What pressure gives CuPt (R-3m) the lattice parameter a we want?

The question here is which pressure brings the lattice parameter a of CuPt (R-3m) to 2.6750 Å, within 0.0010 Å. We answer it with PBEsol calculations in VASP. Only 0, 1.5, 3 and 6 GPa are available as settings for the runs.

We start at 0 GPa and get 2.6957 Å. With the current value too high, we can use a simple physical fact. Pressure usually shortens the lattice parameters. Following this, the search moves to 3 GPa and obtains 2.6852 Å. On a straight line through the last two points, the target sits at about 5.9 GPa. The closest setting available is 6 GPa, with a result of 2.6753 Å. That is within the tolerance, so the search ends here after three runs.

The following table gathers the runs from start to finish, in the order they were made.

```
pressure (GPa)   a (Å)
0               2.6957
3               2.6852
6               2.6753
```